To find which of 8 crystals with the zinc-blende structure that contain sulfur reached an elastic constant C12 of 50.2 GPa, within 0.7 GPa, candidates were calculated singly with PET-MAD-S 1.6 in UPET. The table below shows the mean nearest-neighbour distance for every candidate, taken from earlier calculations.

| candidate | mean nearest-neighbour distance (Å) |
|---|---|
| HgS | 2.57 |
| CuS | 2.24 |
| CdS | 2.54 |
| MgS | 2.45 |
| ZnS | 2.33 |
| BeS | 2.11 |
| PbS | 2.86 |
| AgS | 2.45 |

Among crystals with the zinc-blende structure that contain sulfur, a larger mean nearest-neighbour distance had mostly gone together with a lower elastic constant C12 in earlier results. The search made use of this.

First came CuS, and its elastic constant C12 turned out to be 84.1 GPa.

With the result too high, the next pick was PbS, whose mean nearest-neighbour distance was larger at 2.86 Å. It gave 35.9 GPa.

The result fell short, so a crystal with a smaller mean nearest-neighbour distance came next. HgS, at 2.57 Å, gave 50.0 GPa.

That was close enough to 50.2 GPa, so this crystal was the one the search had been looking for. It took three runs.